Search among crystals that contain nitrogen for a given band gap

Question: which of the 9 crystals that contain nitrogen has a band gap of 2.177 eV, within 0.100 eV? The band gap is calculated with HSE06@PBE in GPAW 26.7.0, one candidate at a time. The geometries used here come from a relaxation with PBEsol.

The table gives the known mean atomic mass of each candidate.

| candidate | structure | mean atomic mass (u) |
|---|---|---|
| Mg3Zn3W2N8 | Pm | 46.80 |
| Zr5HfN6O3 | Cm | 51.11 |
| Ge2SiN4 | Cc | 32.77 |
| ZnSiN2 | P3m1 | 30.37 |
| AlGaIn4N6 | P3m1 | 53.34 |
| HfSnN2 | Ima2 | 81.30 |
| ZnSnN2 | Pna2_1 | 53.03 |
| ZrNF | half-Heusler | 41.41 |
| Li3N | P6_3/mmc | 8.71 |

In earlier results for crystals that contain nitrogen, the band gap is mostly smaller where the mean atomic mass is higher. This is used to select among the candidates.

First, Mg3Zn3W2N8. Result: 4.308 eV. Since the last result is too high, the next candidate has a higher mean atomic mass: HfSnN2, at 81.30 u, giving 2.153 eV. The result matches the target 2.177 eV, so this is the crystal looked for. The search stops after two runs.